# Finding the pressure at which PtSiSnC (R3m) reaches a target lattice parameter a

The lattice parameter a of PtSiSnC (R3m) depends on the pressure. Runs with rev-vdW-DF2 in VASP are used to find where it comes to 3.121 Å, within 0.005 Å. Runs can only be done at 0, 4, 8 and 16 GPa. Nothing in between is available.

A first run at 16 GPa gives a value of 3.012 Å.

The value so far is too low. Since pressure usually shortens the lattice parameters, the next run moves to 8 GPa, which gives 3.059 Å.

A straight line through the last two runs reaches the target at about −2.6 GPa. The nearest available setting is 0 GPa, which gives 3.118 Å.

The target of 3.121 Å is met within the tolerance, and the search finishes after three runs.